Searching elemental crystals for a given maximum zone-centre phonon frequency without LO shift

This search looks for a crystal with a maximum zone-centre phonon frequency without LO shift of 248.02 cm⁻¹, within 10.00 cm⁻¹, among 10 elemental crystals. The maximum zone-centre phonon frequency without LO shift is calculated with PET-OMat-S in UPET, one candidate at a time. For each candidate, the volume per atom is already known from earlier calculations. The table shows these values.

| candidate | structure | volume per atom (Å³) |
|---|---|---|
| Si | I4_1/amd | 15.3 |
| Y | hcp | 32.9 |
| Au | hcp | 18.0 |
| Sc | hcp | 24.7 |
| Sb | R-3m | 32.0 |
| Li | hcp | 20.1 |
| In | P6_3/mmc | 27.6 |
| La | hcp | 37.6 |
| Sm | hcp | 34.3 |
| Sn | diamond | 36.8 |

The choice of candidates is guided by earlier results for elemental crystals. In these, the maximum zone-centre phonon frequency without LO shift is mostly lower when the volume per atom is larger. Y is calculated first. It gives 140.98 cm⁻¹. The value is too low. Li is calculated next, because its volume per atom of 20.1 Å³ is smaller. The result is 323.47 cm⁻¹. A linear estimate from the last two results points to a volume per atom of about 25.4 Å³. The closest remaining candidate is Sc, with 24.7 Å³. Its result is 225.98 cm⁻¹. Search outcome: no match. The wanted crystal should have a volume per atom between 20.1 Å³ and 24.7 Å³, according to the results and the rule that guided the search. The remaining candidates all lie outside this range. Of the crystals computed, Sc came closest, with 225.98 cm⁻¹.